**Crystals that contain arsenic: selection by band gap**

Goal: among 8 crystals that contain arsenic, find one with a band gap of 0.197 eV, within 0.040 eV. Band gap is calculated one candidate at a time with r2SCAN in VASP. Geometry came from a prior PBE relaxation.

Known mean atomic mass for each candidate:

```
candidate          mean atomic mass (u)
In5As3P2 (R3m)                     86.1
SrPd2As2 (I4/mmm)                  90.1
Li2CeAs2 (P-3m1)                   60.8
LaAsS3 (P2_1/m)                    62.0
AlIn3AsP3 (R3m)                    67.4
Cd2AsI (R-3m)                     106.7
TbAs (rock salt)                  116.9
Ga3In3Sb4AsP (Cm)                  95.5
```

Earlier results on crystals that contain arsenic show a trend: where mean atomic mass is higher, band gap is mostly smaller. Candidates are chosen with this in mind.

Run 1, SrPd2As2: 0.000 eV.

Result too low. Next candidate In5As3P2, mean atomic mass 86.1 u, lower than before. Result 0.185 eV.

The result is close enough to 0.197 eV, so this crystal is the one. Search finished.